### A search through crystals of space group I4/mmm for a wanted value of minimum direct gap

The task is to find, among 12 crystals of space group I4/mmm, one whose minimum direct gap is 2.209 eV to within 0.100 eV. Each candidate is calculated in turn with HSEsol in VASP. The crystal structures used here had been relaxed beforehand with r2SCAN.

For each candidate, the mean atomic mass is known in advance. It is listed here.

| candidate | mean atomic mass (u) |
|---|---|
| BaCu2Se2 | 84 |
| MgPb2SeS2 | 97 |
| Sc2InN3 | 41 |
| Ge3Te2Se | 92 |
| Ca2CdH6 | 22 |
| Zr2GeO6 | 39 |
| YSc2InN4 | 44 |
| Sn4PbTe5 | 132 |
| Zr2TiO6 | 36 |
| YSc2N3 | 37 |
| Pb3Te2Se | 159 |
| Ca2ZnH6 | 17 |

For crystals of space group I4/mmm, earlier results suggest that the minimum direct gap tends to be smaller when the mean atomic mass is higher. We let this guide the search.

Starting with YSc2N3, we find a minimum direct gap of 1.253 eV. This is too low, so we turn to a crystal with a lower mean atomic mass: Ca2ZnH6, with 17 u. It gives 3.111 eV. The linear estimate from the last two results is a mean atomic mass of about 27 u. We take Ca2CdH6, whose mean atomic mass of 22 u is nearest, and obtain 2.226 eV. That matches the target of 2.209 eV, and the search is complete.